Tuning the volume per atom of Si5SnC2 (Cm) by biaxial strain in the (001) plane

Here we look for the biaxial strain in the (001) plane at which the volume per atom of Si5SnC2 (Cm) equals 17.018 Å³, within 0.070 Å³, based on r2SCAN calculations in VASP 6.6.1. Runs are available only at the following settings: -3, -1.5, 0, +1.5 and +3 %.

The first run, at 0 %, gives 16.349 Å³.

So far the result is too low. It is known that stretching a crystal usually gives it more volume, which points the search toward +3 %. That run gives 17.023 Å³. This is close enough to 17.018 Å³, so no further runs are needed.